The target is a band gap of 1.3 eV, within 0.1 eV, among 11 crystals that contain cadmium. Each candidate is calculated separately with PBEsol in GPAW. All structures had first been relaxed, using PBE.

Each candidate comes with a known mean atomic mass, listed below.

```
candidate   structure  mean atomic mass (u)
La2GaCd          Amm2                 115.0
CdPbTe2        Pmn2_1                 143.7
Mg2Cd4SeS5       P3m1                  61.5
ZnCdSn2O4          Pm                  59.9
MgZn2CdSe4      P-42m                  72.9
MgCd2HgSe4       Pmm2                  95.7
Ga2CdSe4          I-4                  81.1
LiCdAsO4          I-4                  36.9
ZnCd2TeS2        Imm2                  80.3
CaZnCd2O4          Cm                  49.3
InCdSn2       Heusler                 116.2
```

The choice is guided by earlier results for crystals that contain cadmium: where the mean atomic mass is higher, values of band gap are mostly lower.

Calculated first, ZnCd2TeS2 gives 0.4 eV.

Too low. Moving to a lower mean atomic mass, the next candidate is LiCdAsO4 (36.9 u), which yields 2.5 eV.

Through the last two results, a straight line meets the target near a mean atomic mass of 61.7 u. Mg2Cd4SeS5, with 61.5 u, is closest of those left and gives 1.3 eV.

That meets the target of 1.3 eV, and the search stops after three runs.